# A crystal with the wanted maximum zone-centre phonon frequency without LO shift among crystals of space group Imm2 that contain tellurium

The question was which of 16 crystals of space group Imm2 that contain tellurium has a maximum zone-centre phonon frequency without LO shift of 176.1 cm⁻¹, within 10.0 cm⁻¹. I calculated the maximum zone-centre phonon frequency without LO shift one candidate at a time with PBE in VASP 6.6.1.

From calculations done before, the volume per atom of each candidate is as follows:

| candidate | volume per atom (Å³) |
|---|---|
| Zn2CdTeS2 | 24.948 |
| Zn5Te2SeS2 | 24.367 |
| ZnCdHgTe3 | 34.099 |
| MgZn2TeS2 | 24.188 |
| Hg5Te3Se2 | 34.350 |
| MgCd2Te2S | 31.604 |
| Zn4HgTeSe4 | 26.096 |
| Zn4HgTe5 | 30.841 |
| Zn3Te2Se | 27.447 |
| TaNbTeC | 16.591 |
| Zn4CdTe4S | 28.686 |
| In2Te3 | 38.255 |
| MgZn4Te4Se | 29.210 |
| Zn5TeSeS3 | 22.577 |
| CaZn2TeS2 | 26.628 |
| Zn2BeTeS2 | 20.986 |

To choose, I relied on what earlier results show for crystals of space group Imm2 that contain tellurium: where the volume per atom is larger, the maximum zone-centre phonon frequency without LO shift is mostly lower.

Starting with TaNbTeC, I got a maximum zone-centre phonon frequency without LO shift of 458.7 cm⁻¹.

To bring the value down, I chose Zn4HgTe5, with a larger volume per atom of 30.841 Å³, and it gave 176.6 cm⁻¹.

Since this is within the tolerance, this crystal is the answer, found after two runs.